Among 15 crystals of space group P3m1, which one has a bulk modulus of 191 GPa (within 9 GPa)? We compute candidates singly with PET-OMAD-S in UPET 0.3.1. From earlier calculations we already know the volume per atom of every candidate. The table collects these values.

| candidate | volume per atom (Å³) |
|---|---|
| AlIn3P4 | 24.105 |
| Al2InP2N | 18.558 |
| AlB5N6 | 6.620 |
| GaIn2Sb3 | 32.562 |
| AlIn2AsP2 | 24.535 |
| Cd8Te3Se4S | 29.897 |
| Nb2MoCN2 | 10.520 |
| Al2GaBiAs2 | 25.607 |
| ZnBeCd4Te4Se2 | 29.175 |
| TiTaSi2C4 | 11.945 |
| Mg2BeAsP | 17.612 |
| ScAl2N3 | 11.687 |
| Ge4SnPb | 27.641 |
| Ga3In2AsN6 | 13.242 |
| Al3AsP2 | 21.242 |

For crystals of space group P3m1, earlier results link a larger volume per atom mostly to a lower bulk modulus. We pick candidates with this in mind. Al3AsP2 comes first. Its bulk modulus is 78 GPa. Since the value is too low, we choose Nb2MoCN2, with a smaller volume per atom of 10.520 Å³, and obtain 277 GPa. Fitting a straight line to the last two results places the target at a volume per atom of about 15.154 Å³. Ga3In2AsN6, at 13.242 Å³, is the closest of those left, and its result is 142 GPa. A straight line through the last two results places the target at a volume per atom of about 12.254 Å³. Among the remaining candidates, TiTaSi2C4 comes nearest, with 11.945 Å³, and gives 190 GPa. This meets the target 191 GPa, so this crystal is the one we look for. The search ends after four runs.